**Finding the right thickness of a film with (11-20) faces for a chosen mean nearest-neighbour distance in CoRh (WC type)**

We want the thickness of a film with (11-20) faces at which CoRh (WC type) has a mean nearest-neighbour distance of 2.5033 Å, to within 0.0010 Å, and we find it with PET-OMat-S calculations in UPET. Runs are possible at 5.2, 6.5, 7.9 and 9.2 Å, and at no other settings.

We start at 5.2 Å and get 2.4866 Å.

The opening run sat at one end of the range of settings, and its value was too low. With only one direction left to explore, we move to 7.9 Å, which produces 2.5030 Å.

That is within the tolerance, so the search ends here after two runs.